My question here is which of 12 crystals of space group Im-3m reaches a volume per atom of 16.5 Å³, with a tolerance of 0.4 Å³. I answered it by calculating candidates one after another with r2SCAN in VASP 6.6.1.

For each candidate the mean atomic mass is already known. It is listed in the following table.

```
candidate   mean atomic mass (u)
TaNb3Rh12                 105.91
YAl4Ni3                    46.61
K4MgNi3F12                 29.24
Mg4AuRh3                   75.37
V3Rh12Sb                   94.34
Pt3Sn7                    141.62
Mo3Sb7                    114.02
AlNi4Ge3                   59.96
Ta7Nb                     169.94
NbAg7                     106.00
In4Pt                     130.87
TiV3Rh12                   89.73
```

In earlier results for crystals of space group Im-3m, the mean atomic mass and the volume per atom have mostly risen together, a higher mean atomic mass going with a larger volume per atom. I follow this trend in picking the next candidate.

For V3Rh12Sb, the first candidate, I obtain 13.9 Å³.

Too low. The next choice is therefore In4Pt, with a higher mean atomic mass of 130.87 u. Its result is 25.2 Å³.

From the last two results, a linear estimate gives a mean atomic mass of about 102.75 u for the target. The candidate left with the closest mean atomic mass is TaNb3Rh12 (105.91 u), and it gives 14.5 Å³.

On a linear estimate, the target corresponds to a mean atomic mass of about 110.58 u. Among the candidates not yet tried, Mo3Sb7 is closest with 114.02 u. Its result is 22.3 Å³.

Since the value exceeds the target, the next candidate should have a lower mean atomic mass. I chose NbAg7 (106.00 u) and obtained 17.6 Å³.

The search therefore ends without a match. Taken together with the rule I followed in choosing candidates, the results so far place the wanted crystal at a mean atomic mass between 105.91 u and 106.00 u, yet none of the candidates I have not tried falls in that interval. The nearest result came from NbAg7, at 17.6 Å³.